**Searching crystals that contain silicon for a target density**

Using PBE in GPAW, we calculate the density of 11 crystals that contain silicon one after another until one reaches 4.82 g/cm³ within 0.30 g/cm³.

The table collects the mean atomic mass of the candidates, which we know before starting.

| candidate | mean atomic mass (u) |
|---|---|
| SiGe6O8 (P6_3mc) | 39.5 |
| NiPdPt2Si4 (Pm) | 83.5 |
| TiSi2O6 (C222) | 22.2 |
| VW3Si7Ge (I4mm) | 72.6 |
| CoPd3Si3Ge (Pm) | 66.9 |
| SiGe2SnS8 (C2) | 45.7 |
| Si5C (P31m) | 25.4 |
| Al4SiC2 (R3m) | 22.9 |
| Si3SnO8 (P2/m) | 27.6 |
| GaSi (I-4m2) | 48.9 |
| TiSi3O8 (C2) | 21.7 |

Earlier results for crystals that contain silicon show that those with a higher mean atomic mass mostly have a higher density, and this trend guides the choice among the candidates.

Starting with SiGe6O8, we find a density of 3.88 g/cm³.

To bring the value up, we select GaSi, whose mean atomic mass of 48.9 u is higher, and obtain 4.66 g/cm³.

With this result, the search finds the crystal that matches the target of 4.82 g/cm³.